Na2Se (antifluorite): thickness of a film with (110) faces required for a target minimum direct gap

For Na2Se (antifluorite), the thickness of a film with (110) faces giving a minimum direct gap of 2.07 eV within 0.01 eV is located with PBE calculations in Quantum ESPRESSO 7.5. The accessible settings are limited to 4.8, 9.7, 14.5 and 19.4 Å.

Starting at 14.5 Å, the result is 2.02 eV. Too low, but with one run the direction is unknown. A second run at 9.7 Å gives 2.07 eV. This is within tolerance of the target, and the search ends.